This section describes a search for the share of Te replaced by Sb at which the calculated lattice parameter a of EuPb3Te4 (Pm-3m) equals 6.552 Å within 0.002 Å. All runs used PBE as implemented in VASP. Runs are available at 0, 6.25, 12.5 and 25 % and at no other settings.

The first run, at 0 %, gives 6.575 Å. Since the first run was made at an extreme setting and the value obtained was too high, the remaining settings all lie on one side. Of these, 12.5 % is the next, and it gives 6.552 Å. This lies within the tolerance, and the search ends here.